To see at which biaxial strain in the (001) plane FeNi (P4/mmm) attains a volume per atom of 10.72 Å³, within 0.03 Å³, we run a sequence of calculations with PBEsol in GPAW 26.7.0. We should keep in mind that runs can only be made at the following settings: -2.4, -1.2, 0, +1.2 and +2.4 %.

The first calculation is done at 0 %. It gives 10.86 Å³.

The value so far is too high. Since stretching a crystal usually gives it more volume, the next setting should lie on the side this indicates, and so we take −2.4 %, which gives 10.58 Å³.

A straight line through the last two runs reaches the target at about −1.2 %. The nearest available setting is −1.2 %, and it gives 10.72 Å³.

That lies within the tolerance of the target, so the search ends here.